The aim was to find the biaxial strain in the (100) plane that brings the minimum direct gap of SiGe5N8 (Pm) to 4.066 eV, within 0.020 eV. The calculations used HSEsol in the unnamed plane-wave code. Before these calculations, the structures were relaxed with PBEsol, which is a different method. The accessible settings are restricted to -2, -1, 0, +1 and +2 %.

The starting point was 0 %, which gave 3.979 eV. The value was too low, but one run cannot show the direction. We therefore ran a second calculation at +2 % and obtained 3.745 eV. Drawing a straight line through the last two results gives about −0.7 % for the target. The closest setting available, −1 %, gave 4.059 eV. This lies within the tolerance of the target value. No further runs are needed.